For Ge2Pb (P-6m2), the share of Ge replaced by Si is sought at which the lattice parameter a comes to 4.34 Å (within 0.01 Å). Calculations with PBE in GPAW were used for this. Runs can only be performed at the following settings: 0, 12.5, 62.5, 75 and 100 %.

Starting at 0 %, the result is 4.36 Å.

The first run was made at an extreme of the available settings, and its result was too high. Only settings on one side therefore remain, so 62.5 % was tried next. This gave 4.26 Å.

From a straight line through the two most recent results, the target should be met near 13 %. The run was made at 12.5 %, the nearest possible setting, giving 4.34 Å.

With this, the tolerance is satisfied and the search was stopped.

The table below lists every run mentioned above, in the sequence in which the runs were made.

| share replaced (%) | a (Å) |
|---|---|
| 0 | 4.36 |
| 62.5 | 4.26 |
| 12.5 | 4.34 |